## Screening crystals that contain titanium for a chosen maximum zone-centre phonon frequency without LO shift

Target: a maximum zone-centre phonon frequency without LO shift of 548.8 cm⁻¹, with a tolerance of 20.0 cm⁻¹, from a pool of 11 crystals that contain titanium. We calculate candidates one by one with SevenNet-l3i5 in SevenNet. Listed below is the known mean atomic mass for each of the candidates.

\begin{tabular}{lr}
\hline
candidate & mean atomic mass (u) \\
\hline
ZrTi2WO8 (Pmmm) & 41.6 \\
Sr2Ti2P2OF2 (I4/mmm) & 43.0 \\
Ti3Co5 (Im-3m) & 54.8 \\
SrHfTi2O6 (R32) & 45.8 \\
TiW6 (C2/m) & 164.4 \\
TiNbCo4 (F-43m) & 62.8 \\
Hf2TiMoSi4 (Pm) & 76.6 \\
TiTaWMo (Cmm2) & 127.2 \\
HfTi2CN2 (I4mm) & 52.4 \\
ScHfTiCuO6 (R3) & 43.1 \\
TiCoAuMo (P4mm) & 99.9 \\
\hline
\end{tabular}

Earlier results for crystals that contain titanium show that those with a higher mean atomic mass mostly have a lower maximum zone-centre phonon frequency without LO shift. We use this to choose the next candidate.

We start with Hf2TiMoSi4: 449.9 cm⁻¹. The result falls short, so we pick Ti3Co5, whose mean atomic mass is lower at 54.8 u. We get 228.4 cm⁻¹. Against the rule of thumb, Ti3Co5 landed further from the target. The mean atomic mass clearly is not the whole story, so we keep going. Since that is too low, we choose ZrTi2WO8, with a lower mean atomic mass of 41.6 u, and obtain 726.2 cm⁻¹. Fit a straight line to the last two results and the target falls at a mean atomic mass of roughly 46.3 u. We take SrHfTi2O6, with 45.8 u, and get 549.5 cm⁻¹. That matches the target 548.8 cm⁻¹ within the tolerance, so this is the crystal we wanted.